The target is a volume per atom of 11.569 Å³ ± 0.020 Å³ for HfWN2 (P-6). The required biaxial strain in the (0001) plane is found from PET-OMat-S runs in UPET. The accessible settings are restricted to -2.25, -1.5, -0.75 and 0 %.

We begin at 0 % and obtain 11.692 Å³. With the value too high, the next step follows from physics: stretching a crystal usually gives it more volume. Hence −1.5 %, giving 11.440 Å³. The linear estimate is about −0.73 %. Its nearest available setting, −0.75 %, returns 11.566 Å³. This satisfies the tolerance, and the search is complete after three runs.